# Selecting one of the crystals of space group R-3 by its volume per atom

Among 10 crystals of space group R-3, I looked for one with a volume per atom of 13.196 Å³ within 0.300 Å³, calculating the volume per atom with MACE-MPA-0 in MACE for one candidate at a time. The candidates and their known mean atomic masses are shown in the table below.

| candidate | mean atomic mass (u) |
|---|---|
| KSbO3 | 41.77 |
| BaMo6S8 | 64.63 |
| LiSbO3 | 35.34 |
| NaSbO3 | 38.55 |
| Cd2SiGeO6 | 42.15 |
| Sc2O3 | 27.58 |
| AlInO3 | 37.96 |
| Sr2Zr7O16 | 42.79 |
| Li16Ta2N8O | 22.26 |
| ScCu3S3 | 47.40 |

Among crystals of space group R-3, a higher mean atomic mass has in earlier calculations mostly gone together with a larger volume per atom, and I relied on this to choose the next candidate.

The search opened with BaMo6S8, which yielded 19.992 Å³.

With the result too high, I selected KSbO3, which has a lower mean atomic mass of 41.77 u. It yielded 15.994 Å³.

Drawing a straight line through the two most recent points, I expect the target at a mean atomic mass of roughly 25.77 u. I therefore calculated Sc2O3, whose mean atomic mass of 27.58 u is the closest left, and obtained 12.646 Å³.

The value falls short of the target. I therefore chose a candidate with a higher mean atomic mass, namely LiSbO3 (35.34 u), and obtained 11.756 Å³.

The result for LiSbO3 moved away from the target, contrary to the rule of thumb, so the mean atomic mass is evidently not all that matters. I continued the search nonetheless. With the result too low, I selected NaSbO3, which has a higher mean atomic mass of 38.55 u. It yielded 13.360 Å³.

The crystal thus meets the criterion, and the search was complete after five runs.